Out of 13 crystals of the Cu3Au type, one is sought whose shear modulus equals 32 GPa within 7 GPa. The shear modulus is computed candidate by candidate with PBEsol in VASP.

The table below lists the volume per atom for each candidate. These values come from earlier calculations.

| candidate | volume per atom (Å³) |
|---|---|
| GaAu3 | 16.728 |
| Cu3Rh | 12.000 |
| Rh3Ru | 13.447 |
| VIr3 | 13.678 |
| CoAg3 | 15.254 |
| Ru3W | 13.915 |
| Pt3Ir | 14.777 |
| AlAu3 | 16.474 |
| Au3Sn | 18.517 |
| InAu3 | 17.923 |
| TiAg3 | 16.985 |
| PtIr3 | 14.306 |
| MgGa3 | 17.785 |

Earlier results for crystals of the Cu3Au type show that the volume per atom and the shear modulus mostly move in opposite directions. This trend guides the choice of candidates.

The first candidate is TiAg3. Its shear modulus comes out as 20 GPa. The value falls short of the target, so the search moves to a smaller volume per atom. The next candidate, GaAu3, has 16.728 Å³. It yields 12 GPa. The result for GaAu3 moved away from the target, against the rule of thumb. The volume per atom is therefore not all that counts. The search goes on. Since the result is too low, a candidate with a smaller volume per atom is chosen. AlAu3 has a volume per atom of 16.474 Å³ and gives 26 GPa. This crystal meets the target of 32 GPa within the tolerance. Three runs were needed in total.